This section asks which biaxial strain in the (0001) plane gives B2PN (R3m) a mean nearest-neighbour distance of 1.7042 Å, within 0.0010 Å. Each run is a PBE calculation in CP2K 2026.2. Runs can be carried out at 0, +1, +2 and +3 % but not in between or beyond these settings.

Our first run is at 0 % and gives 1.6968 Å. So far the value is too low. Since stretching a crystal usually moves its atoms apart, the next run moves to the side that this points to, with +1 %, and gives 1.7040 Å. That is within the tolerance, so the search stops here.